# Finding the biaxial strain in the (0001) plane that gives In3Au2Pd (R3m) a chosen density

This section finds the biaxial strain in the (0001) plane at which In3Au2Pd (R3m) has a density of 10.02 g/cm³, within 0.01 g/cm³. The runs use PBE in VASP. The available runs are limited to 0, +0.5, +1 and +1.5 %.

A first run is made at +0.5 %. The result is 10.10 g/cm³. The result so far is too high. Since stretching a crystal usually lowers its density, the next setting is +1.5 %. It gives 10.02 g/cm³. The search ends here. At +1.5 %, the value is 10.02 g/cm³, within the tolerance. It took two runs.